At which pressure does the lattice parameter c of Cu2WSe2S2 (Fmm2) reach 9.8950 Å, within 0.0500 Å? Calculations with MACE-MPA-0+D3(BJ) in MACE 0.3.16 answer this. No setting other than 0, 2, 4 and 6 GPa can be run.

First result: 9.5454 Å, at 6 GPa. So far the result is too low, and pressure usually shortens the lattice parameters. The search therefore moves to 2 GPa, with 10.1625 Å.

A linear estimate from the last two runs puts the target at about 3.7 GPa, so we run the closest setting, 4 GPa, and get 9.8742 Å. The target, 9.8950 Å, is met within tolerance, and the search ends.